**Search among crystals that contain lanthanum for a specified band gap**

This search concerns 9 crystals that contain lanthanum, of which one with a band gap within 0.100 eV of 2.280 eV is to be found. Each candidate is evaluated separately in SIESTA 5.4.2 with PBE. The geometries were taken from an earlier relaxation with PBEsol. The candidates and their previously known mean atomic masses are as follows.

| candidate | mean atomic mass (u) |
|---|---|
| LaNbPb2S3O3 (Pmm2) | 79.04 |
| Sr2LaNbO6 (Pmm2) | 50.30 |
| CsLaO2 (P6_3/mmc) | 75.95 |
| NaLaTa2O7 (I-4m2) | 57.80 |
| La2TiO5 (Pnma) | 50.71 |
| LaYGa4Pt4 (P4mm) | 128.70 |
| LaIr2 (cubic Laves) | 174.45 |
| NaLaTa2O7 (P4/mmm) | 57.80 |
| La2PtO4 (I4/mmm) | 76.70 |

The choice of candidates is guided by earlier results for crystals that contain lanthanum, in which a higher mean atomic mass mostly goes with a smaller band gap.

1. A first calculation for LaNbPb2S3O3 gave a band gap of 1.542 eV.
2. As the last result is too low, NaLaTa2O7 (I-4m2), with a lower mean atomic mass (57.80 u), was calculated next and gave 2.234 eV.

A suitable crystal has been found in NaLaTa2O7 (I-4m2), with 2.234 eV, after two runs in total.